This section searches for the pressure that gives AlInO3 (R3c) a minimum direct gap of 2.391 eV, with a tolerance of 0.010 eV. All runs use PBE, as implemented in Quantum ESPRESSO. Calculations are available only at 0, 5, 10 and 15 GPa.

A first calculation at 0 GPa gives 2.289 eV. The value from the first run, at the end of the range, is too low. The search therefore continues on the one remaining side with 5 GPa, which yields 2.398 eV. The result lies within the tolerance, so the search stops here. An exact value of 2.391 eV corresponds, by interpolation between the runs, to about 4.68 GPa.